## In2TeS (Ama2): the pressure required for a given lattice parameter b

Calculations with LDA in VASP were used to find the pressure at which In2TeS (Ama2) has a lattice parameter b of 11.0381 Å, within 0.0400 Å. No runs can be made at settings other than 0, 2, 4 and 6 GPa.

The first run, at 0 GPa, gave 11.3593 Å.

It is known that pressure usually shortens the lattice parameters. With the current value too high, the search was therefore moved to 2 GPa, where 11.0426 Å was found.

The target of 11.0381 Å is met within the tolerance, so no further runs were needed.